This search concerns LiMg2Ag (Heusler): which share of Ag replaced by Ga gives a density of 3.127 g/cm³, within 0.040 g/cm³? Each run is a PET-MAD-S 1.6 calculation in UPET 0.3.1. The settings available for the runs are 0, 25, 50, 75 and 100 %, and no others.

The first run, at 0 %, gives 3.746 g/cm³. The value from the first run, made at the extreme setting, is too high. With only one direction left, we take 25 % next. The result is 3.540 g/cm³. From the last two runs, a linear estimate points to 75 %. Rounding to the nearest available setting, we run at 75 % and obtain 3.111 g/cm³. That result is close enough to the target of 3.127 g/cm³, and we stop after three runs.